Finding the biaxial strain in the (100) plane that gives SnO2 (rutile) a chosen band gap

For SnO2 (rutile), the task is to find the biaxial strain in the (100) plane at which the band gap equals 2.68 eV to within 0.02 eV. The runs below are HSE06 calculations done in VASP 6.6.1. Note the two steps: the structures were relaxed with r2SCAN, and the properties were calculated afterwards with a different method. The runs can only be made at the following settings: -1, 0, +1 and +2 %.

A first calculation at 0 % yields 2.79 eV.

The value is above the target. With only one run, the direction is not yet known, so we try +2 % next, which gives 2.56 eV.

A linear estimate from the last two runs puts the target near +1.0 %. The nearest setting we can use is +1 %. It gives 2.68 eV.

Since this is close enough to 2.68 eV, the search is complete.